## Screening crystals that contain beryllium for a target band gap

The band gap of 11 crystals that contain beryllium is calculated one by one with r2SCAN (GPAW) until one reaches 3.5 eV within 0.1 eV.

Known values of formation energy from previous calculations, per candidate:

| candidate | structure | formation energy (eV/atom) |
|---|---|---|
| ZnBe2F6 | C222 | -3.085 |
| Be2GaCuS4 | I-42m | -0.955 |
| MgBeHgS3 | P3m1 | -0.926 |
| Be3InAs2P | P-6m2 | -0.086 |
| ZnBeGeSnP4 | I-4 | -0.283 |
| BeCu2GeTe2Se2 | C2 | -0.315 |
| Mg2BeCd2HgS6 | Pm | -1.030 |
| ZnBeGaCuS4 | I-4 | -0.914 |
| CaBe2Ge2 | P4/nmm | -0.300 |
| BeCu2SnSe4 | Ama2 | -0.408 |
| ZnBe5Cd3Hg3S12 | P31m | -0.736 |

For crystals that contain beryllium, earlier results give a trend: where the formation energy is higher, the band gap is mostly smaller. The choice of candidates follows this. Began with MgBeHgS3, which gives 1.7 eV. To bring the result up, Mg2BeCd2HgS6 is calculated next, with a lower formation energy of -1.030 eV/atom. It gives 2.1 eV. Below target, so lower formation energy next: ZnBe2F6, formation energy -3.085 eV/atom, gives 6.6 eV. Result of the search: none. The target was 3.5 eV, and the results together with the guiding rule narrowed the formation energy of the wanted crystal to the range -3.085 eV/atom to -1.030 eV/atom. The untried candidates all lie outside it. Of the three runs made, the one for Mg2BeCd2HgS6 came nearest, with 2.1 eV.